### Setting the maximum zone-centre phonon frequency without LO shift of GaCuSe2 (I-42d) by pressure

The aim here is to find the pressure at which GaCuSe2 (I-42d) has a maximum zone-centre phonon frequency without LO shift of 244.3 cm⁻¹, give or take 1.0 cm⁻¹. Each run uses PBE in CP2K. For this, the options are 0, 1, 2, 3 and 4 GPa, with nothing outside that list.

We start at 0 GPa, which gives 221.0 cm⁻¹. Run one used an extreme setting, and its value was too low. That leaves settings on one side only, and 2 GPa comes next, giving 233.2 cm⁻¹.

A linear estimate from the last two runs points to about 3.8 GPa. The closest setting we can use is 4 GPa, and it gives 244.4 cm⁻¹. That is within tolerance of the target, so the search stops here after three runs.